Which of the crystals that contain boron has the shear modulus I was after

I searched 13 crystals that contain boron for a shear modulus of 207.98 GPa, with a tolerance of 5.00 GPa, calculating one candidate at a time with PET-MAD-S 1.6 in UPET 0.3.1.

I collected the mean nearest-neighbour distance of the candidates from earlier calculations in this table:

```
candidate,structure,mean nearest-neighbour distance (Å)
Al2BSbP2,P3m1,2.2208
Al2GaBN4,I-42m,1.7238
Ga2BP3,Cmc2_1,2.1067
In2B2AsP3,Pmm2,2.1827
AlBSbAs,Cm,2.2642
Ga2BN3,R3,1.7125
Ga2InB2As5,I-4m2,2.2884
VGe2B,P3m1,2.1982
In2BSb2As,Pm,2.4275
GaBP2,P3m1,2.0792
AlGa2BP4,Pm,2.1764
In2BN3,Cmc2_1,1.7807
B3PN2,I-4m2,1.6669
```

For crystals that contain boron, earlier results show that those with a larger mean nearest-neighbour distance mostly have a lower shear modulus, so I used that to guide the choice. First I calculated VGe2B and got 31.56 GPa. To bring the value up, B3PN2 is chosen for its smaller mean nearest-neighbour distance (1.6669 Å). Result: 210.32 GPa. This is the one, and the search ends here.